The aim is to find the biaxial strain in the (0001) plane at which TaNbCo4 (R-3m) has a net spin moment per atom of 0.22 μB, to within 0.01 μB. Calculations were carried out with PBEsol in VASP. Runs can be carried out at 0, +1.5, +3 and +4.5 % and at no other settings.

A first calculation at 0 % gives a value of 0.10 μB. With the first run at the outermost setting and its value too low, only settings on the opposite side are left to consider. The next run, at +1.5 %, gives 0.16 μB.

The last two runs, joined by a straight line, point to approximately +3.0 %. At +3 %, the closest available setting, the value is 0.22 μB. This agrees with the target of 0.22 μB within the tolerance, and the search ends after three runs.